Among 13 crystals of space group P-3m1, I looked for one with a mean nearest-neighbour distance of 2.834 Å, within 0.030 Å. I calculated the mean nearest-neighbour distance with LDA in GPAW 26.7.0, one candidate at a time. For all candidates the mean atomic mass was known beforehand, as listed here.

```
candidate,mean atomic mass (u)
Ta3SiC2,99
Ga2SeS,63
AlCo2Pb2,112
Li2MnO2,20
Sc2GaInO6,37
Nb2CS2,52
SrZn2As2,74
InAg,111
Mg4ZnCdO6,31
Li2SnO2,33
TiMoN2,43
Sc3RhRu2,73
WMo3N4,66
```

I chose candidates using a trend from earlier results for crystals of space group P-3m1. Within this group, a higher mean atomic mass is mostly accompanied by a larger mean nearest-neighbour distance.

The search began with Nb2CS2, which gave a mean nearest-neighbour distance of 2.307 Å. Since the result was too low, the next candidate needed a higher mean atomic mass. I chose InAg, with 111 u, and got 2.828 Å. The value is close enough to 2.834 Å, so this crystal is the one I wanted, found after two runs.